Finding a wanted formation energy among crystals of four elements

Using VASP 6.6.1 with HSE06, we go through 12 crystals of four elements, one at a time, to find a formation energy of -2.701 eV/atom within 0.070 eV/atom.

For each candidate, the volume per atom is known from earlier calculations and appears below.

```
candidate,structure,volume per atom (Å³)
Cd2Cu3AgI8,C2,35.65
Cu2HgSnTe4,Aem2,30.34
ZnCdSn2Sb4,I-4,33.11
Li2HgSiSe4,I-42m,23.97
Mg2HgC3N6,C2/m,11.91
V2GaInO8,P-1,10.87
ScAlGa2O6,R3,9.88
ZnSiAsP,I2_12_12_1,20.28
Li2AgPSe4,I-42m,23.33
Li2Ga2TeO3,C2,17.26
InCd2AgSe4,I-42m,28.64
Al4SeC2S,I-4,15.76
```

In earlier results for crystals of four elements, volume per atom and formation energy mostly rise together: a larger volume per atom tends to mean a higher formation energy.

We start with Li2Ga2TeO3, whose formation energy comes out as -1.671 eV/atom. With the result above the target, the next choice is ScAlGa2O6, which has a smaller volume per atom of 9.88 Å³. Its result is -2.686 eV/atom. That lies close enough to -2.701 eV/atom, so this is the crystal the search was meant to find.